Target: a band gap of 1.181 eV for W2Mo2SeS7 (P3m1), tolerance 0.005 eV. Variable: pressure. Calculations: HSE06@PBE in GPAW. Structural relaxation was done separately, with r2SCAN+D3(BJ), prior to these calculations. Runs are available only at the following settings: 0, 0.5, 1, 1.5 and 2 GPa.

The first run, at 0 GPa, gives 1.277 eV.

The first run used an end setting of the range and the result was too high. Only settings on one side remain. The next run uses 1 GPa, which gives 1.247 eV.

Correct direction, insufficient step. Next: 2 GPa. Result: 1.181 eV.

The target of 1.181 eV is met within tolerance, and the search stops here.

The table below lists every run described above, in order of execution.

```
pressure (GPa)  band gap (eV)
0                       1.277
1                       1.247
2                       1.181
```